The pressure is sought at which the density of CuSn3O4 (P4mm) comes to 6.835 g/cm³, to within 0.040 g/cm³. Runs use LDA with CP2K. Calculations are available only at 0, 1.5, 3 and 6 GPa.

The search begins at 0 GPa with a result of 6.384 g/cm³.

The value so far is too low. Since pressure raises the density, the next run uses 1.5 GPa, which gives 6.625 g/cm³.

A linear estimate through the last two points gives about 2.8 GPa, so the next run is at 3 GPa. It yields 6.809 g/cm³.

The result meets the target of 6.835 g/cm³ within the tolerance. The search is complete.

Below is a list of all runs, in the order in which they were made.

```
pressure (GPa),density (g/cm³)
0,6.384
1.5,6.625
3,6.809
```